# Searching crystals that contain gallium for a target formation energy

We look for a formation energy of −0.4006 eV/atom, within 0.0500 eV/atom, among 13 crystals that contain gallium. Each candidate is calculated in turn with LDA in VASP 6.6.1. The mean nearest-neighbour distance of each candidate is known from earlier calculations:

| candidate | structure | mean nearest-neighbour distance (Å) |
|---|---|---|
| GaBN2 | P-6m2 | 1.68 |
| GaIn7As8 | Pm | 2.57 |
| Ga2InSb3 | Imm2 | 2.65 |
| Ti3Ga3In2 | P-6m2 | 2.74 |
| Ga5SbAs2P2 | R3m | 2.39 |
| YGaN2 | P3m1 | 2.00 |
| AlGa4Bi3P2 | R3m | 2.49 |
| Al2GaInSe6 | Cm | 2.41 |
| YScGa2N4 | P2/m | 2.17 |
| AlGaSbAs | P3m1 | 2.49 |
| ScGa3O6 | R3 | 1.93 |
| Al2Ga3As2P3 | Cm | 2.36 |
| YAl4GaN6 | P3m1 | 1.91 |

Earlier results for crystals that contain gallium show that those with a larger mean nearest-neighbour distance mostly have a higher formation energy. This guides the choice of the next candidate. The first candidate is YGaN2, with a formation energy of −1.1157 eV/atom. The result is too low. We move to a crystal with a larger mean nearest-neighbour distance, Al2Ga3As2P3 (2.36 Å), which gives −0.4330 eV/atom. This crystal is the one that was looked for, so the search stops here.